Using PBEsol in FLEUR, we calculate the minimum direct gap of 13 crystals that contain aluminium one by one until we find a value within 0.200 eV of 4.492 eV. Keep in mind that the geometries come from an earlier relaxation with LDA.

The mean atomic mass is already known for every candidate and is listed below.

| candidate | structure | mean atomic mass (u) |
|---|---|---|
| Al2O3 | R-3c | 20 |
| InAlSb2 | P-4m2 | 96 |
| Al2O3 | C2/m | 20 |
| AlGaO3 | R3c | 29 |
| TaAlO4 | P-4m2 | 45 |
| AlAuO2 | R-3m | 64 |
| AlN | NiAs type | 20 |
| AlAs | wurtzite | 51 |
| AlGaIn2O6 | R3 | 42 |
| Ca2TaAlO6 | I4/m | 38 |
| Al3BN4 | P3m1 | 18 |
| Al2BiSb | P-4m2 | 96 |
| Sc2AlN3 | Cmcm | 26 |

We rely on a trend seen earlier for crystals that contain aluminium: where the mean atomic mass is higher, the minimum direct gap is mostly smaller. This helps decide which candidate comes next.

1. First up is Sc2AlN3, with a calculated minimum direct gap of 0.470 eV.
2. To bring the value up toward the target, we try a lower mean atomic mass. Al3BN4, at 18 u, gives 4.500 eV.

This crystal falls within the tolerance of the target, so the search ends with it.